We used tblite 0.8.0 with GFN1-xTB to work out which share of Ga replaced by Al gave GaAs (zinc blende) a volume per atom of 22.22 Å³, allowing 0.10 Å³ either way. Only the settings 0, 25, 50, 75 and 100 % are admissible for the calculations.

The first run, at 100 %, gave 21.69 Å³. That first run, at the outermost setting, gave a value that was too low. Nothing lay past it, so we went the other way to 50 %, and the result was 22.80 Å³. The linear estimate from the last two runs put the target at about 76 %, so we went to 75 %, the nearest available setting. That gave 22.24 Å³. That fell inside the tolerance, and we were done after three runs.

To keep track, we put all of those runs into one table, in the order we ran them.

```
share replaced (%)  volume per atom (Å³)
100                                21.69
50                                 22.80
75                                 22.24
```